Among 13 crystals that contain bismuth, we look for one with a formation energy of -2.450 eV/atom, within 0.040 eV/atom. The formation energy is calculated for one candidate at a time with PBE+D3(BJ) in VASP. The starting point is the mean nearest-neighbour distance of each candidate, which earlier calculations have already supplied:

```
candidate     structure  mean nearest-neighbour distance (Å)
Ta2GaBiSe8           P2                                2.545
BiF3           P6_3/mmc                                2.359
NbBiSe2S2          P3m1                                2.662
Bi2Te2Se           R-3m                                3.058
BiIO             P4/nmm                                2.692
BiSbSe2S            R3m                                2.810
Bi3Te2S           P-3m1                                2.993
Bi2Sb2TeSe4S         Pm                                2.830
LiBiBr4            R-3m                                2.877
Bi4Se3S3           P2/m                                2.810
Bi2Te2Se             Cm                                2.923
BiSb3Te5S           R3m                                2.986
TaBiS4            P-6m2                                2.614
```

In earlier results for crystals that contain bismuth, the mean nearest-neighbour distance and the formation energy have mostly risen together, so that a larger mean nearest-neighbour distance meant a higher formation energy. The search follows this trend.

First in line is TaBiS4, with a result of -0.475 eV/atom. This is too high, so the next candidate should have a smaller mean nearest-neighbour distance: BiF3, with 2.359 Å. It gives -2.446 eV/atom. With this, the target of -2.450 eV/atom is met within the tolerance, and the search among the crystals is over.